I look for a Debye temperature of 443 K, within 20 K, among 10 crystals of space group P6_3/mmc. Each candidate is calculated separately with PET-OMat-S in UPET 0.3.1. I already have the mean atomic mass for each candidate. It is listed here:

```
candidate,mean atomic mass (u)
Zr4AlN3,54.2
Sn,118.7
Al3Rh,46.0
NbMoN2,54.2
Nb2RuC,74.7
CsNiCl3,59.6
Na2Pt,80.4
Si,28.1
AlMo3C2,56.5
Nb2BP,56.9
```

Earlier results for crystals of space group P6_3/mmc show that those with a higher mean atomic mass mostly have a lower Debye temperature. I use this to choose candidates. I begin with Nb2BP and get a Debye temperature of 619 K. That is above the target. Next is Nb2RuC, with a higher mean atomic mass of 74.7 u. Result: 442 K. This is the crystal I was looking for.